# Finding the biaxial strain in the (001) plane that gives PbS (rock salt) the wanted band gap

I want to know at which biaxial strain in the (001) plane the band gap of PbS (rock salt) comes to 0.77 eV, within 0.01 eV. To find out, I run G0W0@PBE calculations in VASP. Before these calculations, I relaxed the crystal structures with r2SCAN. I can only run the calculation at the following settings: 0, +1.2, +2.4 and +3.6 %.

The first run, at +1.2 %, gives 0.83 eV. That is too high, and a single run does not tell me which way to go, so I make a second run at +2.4 %. It gives 0.88 eV. A linear estimate based on the last two runs gives about -0.2 %. Since 0 % is the nearest setting available, I run it and find 0.76 eV. With this I have reached 0.77 eV within the tolerance, after three runs in all.